## Finding the biaxial strain in the (0001) plane at which LiAlO2 (R-3m) reaches a given birefringence

The task is to determine the biaxial strain in the (0001) plane that brings the birefringence of LiAlO2 (R-3m) to -0.049, allowing a deviation of 0.001. Each run is a PBEsol calculation in VASP 6.6.1. Consider only -0.75, 0, +0.75 and +1.5 %, since runs at any other setting are not possible here.

A first calculation at 0 % gives -0.054.

The value is below the target, and a single point gives no direction. We therefore try -0.75 %, which gives -0.049.

Since this agrees with the target -0.049 within the tolerance, the search stops here.